The aim is to find a crystal among 10 crystals that contain oxygen whose density is 2.013 g/cm³, accurate to 0.200 g/cm³. Candidates are run one at a time with r2SCAN in VASP. Below, each candidate is listed with its known mean atomic mass.

```
candidate          mean atomic mass (u)
PbO (P4/nmm)                      111.6
Ti2O (P6_3/mmc)                    37.2
SrO (zinc blende)                  51.8
CuO (Cc)                           39.8
SiO2 (P6_322)                      20.0
In2CdO4 (spinel)                   58.0
CoO (R-3m)                         37.5
Al2O3 (R-3)                        20.4
H5ClO2 (P2_1/c)                     9.1
InO2 (P6_3/mmc)                    48.9
```

The choice is guided by earlier results for crystals that contain oxygen, in which candidates with a higher mean atomic mass mostly have a higher density.

We start with PbO, which gives 8.795 g/cm³.

Since the value is too high, a crystal with a lower mean atomic mass comes next. That is Al2O3, at 20.4 u, and it yields 3.806 g/cm³.

Too high, then, so we look for a lower mean atomic mass and pick H5ClO2 (9.1 u). The result is 1.553 g/cm³.

The last two results, taken on a straight line, reach the target at a mean atomic mass of approximately 11.4 u. The candidate closest to this value is SiO2 (20.0 u), for which the result is 2.095 g/cm³.

That makes this the crystal we were after, and the search is complete.